We search 8 crystals that contain cadmium for an effective hole mass of 0.131 mₑ, within 0.020 mₑ, using mBEEF calculations in VASP, one candidate after another. Earlier calculations give the band gap of each candidate, listed in the table below.

\begin{tabular}{lrr}
\hline
candidate & structure & band gap (eV) \\
\hline
Cd2SiSnP4 & I-4 & 1.681 \\
CdS & wurtzite & 1.892 \\
CdSiSbAs & I2\_12\_12\_1 & 0.620 \\
CdSiAs2 & I-42d & 1.173 \\
CdCu2SiSe2S2 & Fmm2 & 1.218 \\
MgCd2HgS4 & I-42m & 1.848 \\
CdSe & zinc blende & 1.216 \\
CdSiSb2 & I-42d & 0.546 \\
\hline
\end{tabular}

To pick the next candidate, we use a trend seen in earlier results for crystals that contain cadmium: a larger band gap mostly comes with a larger effective hole mass.

1. As a first candidate, CdSiSb2 gives 0.092 mₑ.
2. The result is too low, so the search moves to a larger band gap. For CdSiSbAs, with 0.620 eV, the value is 0.127 mₑ.

That is within the tolerance, so this crystal is the answer, found after two runs.